### Adjusting the biaxial strain in the (0001) plane to set the mean nearest-neighbour distance of BiSb3Te4Se2 (R3m)

The task here is to find the biaxial strain in the (0001) plane at which the mean nearest-neighbour distance of BiSb3Te4Se2 (R3m) comes to 2.996 Å, within 0.001 Å. We answer it by calculation with PET-MAD-S 1.6+D3(BJ) in UPET. Only a discrete set of settings can be examined here, namely 0, +1, +2 and +3 %.

At 0 %, the starting point, the result is 2.977 Å. The value so far is too low. Since stretching a crystal usually moves its atoms apart, the next setting lies on the side that corrects this, and it is +2 %. It gives 2.996 Å. With this result inside the tolerance, the search is complete. It took two runs.